The question was at which thickness of a film with (10-11) faces the mean nearest-neighbour distance of TiB2 (P6/mmm) reached 1.917 Å, within 0.001 Å. We answered it with PBEsol calculations in the unnamed code. The answer had to come from runs at 6.1, 8.1, 10.1 and 12.1 Å. Those were the only settings allowed.

A first run at 8.1 Å came out at 1.910 Å. That was too low. One run did not show which way to go, so we tried 10.1 Å. It gave 1.917 Å. The target was 1.917 Å, and this result fell within the tolerance. The search ended.